We wish to know the strain along [0001] under uniaxial stress at which the uniaxial stress of ZrCdSeC (P3m1) comes to -0.479 GPa, give or take 0.080 GPa. Calculations with PBE, carried out in the unnamed code, will settle the question. The settings at which a run can be made are -2, -1, +1 and +2 %, and none besides.

Starting at +2 %, the result is 0.671 GPa. As the current value is too high and more stretching needs more tensile stress, the search moves to +1 %. This gives 0.377 GPa. The straight line through the last pair of points crosses the target at about -1.9 %, so the next run is at -2 %, the nearest setting. It yields -1.024 GPa. A linear estimate from the last two runs puts the target at roughly -0.8 %. The nearest setting we can use is -1 %, and there the result is -0.471 GPa. This meets the target of -0.479 GPa within the tolerance, and the search ends after four runs.